Films with (11-20) faces that contain oxygen: search for a given ionisation energy

Goal: find among 11 films with (11-20) faces that contain oxygen a crystal whose ionisation energy is 2.01 eV, within 0.10 eV. Each candidate was calculated separately with PBE in VASP.

The table below lists the mean nearest-neighbour distance of each candidate, taken from earlier calculations.

| candidate | crystal structure | film | mean nearest-neighbour distance (Å) |
|---|---|---|---|
| Li2NbBiO6(11-20) | R-3 | 7.9 Å | 1.9501 |
| Cu3AuSO(11-20) | R3m | 6.6 Å | 2.0083 |
| MgO(11-20) | P6_3/mmc | 3.5 Å | 1.9704 |
| TiZnO3(11-20) | R3c | 7.7 Å | 1.8570 |
| LiTaO3(11-20) | R3c | 7.8 Å | 1.9137 |
| YScO3(11-20) | P3m1 | 5.3 Å | 2.0491 |
| Cs2O(11-20) | – | 8 Å, Cs at the surface | 2.6772 |
| PbSbAsO6(11-20) | P312 | 5.2 Å | 1.8850 |
| MgNiO2(11-20) | R-3m | 4.5 Å | 2.0067 |
| CdMoSnO6(11-20) | P312 | 5.3 Å | 1.8935 |
| YCuTeO(11-20) | P3m1 | 8.0 Å | 2.2757 |

We used a trend from earlier results for films with (11-20) faces that contain oxygen: those with a larger mean nearest-neighbour distance mostly have a lower ionisation energy.

The first candidate was PbSbAsO6(11-20), and its ionisation energy came out as 6.71 eV.

Since the result was too high, we chose Cs2O(11-20), with a larger mean nearest-neighbour distance (2.6772 Å). Its result was 2.03 eV.

That matched the target of 2.01 eV, and no further crystals were checked.